The biaxial strain in its plane at which the maximum zone-centre phonon frequency without LO shift of Sb2Te2Se (single layer) equals 188.2 cm⁻¹ within 0.5 cm⁻¹ is sought. Calculations are carried out with LDA in CP2K. The available settings are limited to 0, +0.75, +1.5 and +2.25 %, and no runs are possible at other values.

The first run is made at +0.75 % and gives 184.7 cm⁻¹. The value obtained so far lies below the target. To determine the direction in which to proceed, a run at 0 % is added, and 188.1 cm⁻¹ is obtained. The search therefore ends, the target of 188.2 cm⁻¹ having been reached within the tolerance after two runs.